The aim is to determine the biaxial strain in the (0001) plane for which Zn5Te4S (R3m) attains a band gap of 0.45 eV, within a tolerance of 0.01 eV. The calculations are carried out in VASP with PBEsol. Calculations are available only at the following settings: -1.2, 0, +1.2 and +2.4 %.

A first calculation at +2.4 % returns 0.57 eV. At the extreme setting used first, the value was too high. This leaves only the settings on one side to be tried. The run at 0 % gives 0.49 eV. A straight line through the last two runs reaches the target at about -1.2 %. The nearest available setting is -1.2 %, which gives 0.45 eV. The deviation from the target is within the tolerance, and the search stops here.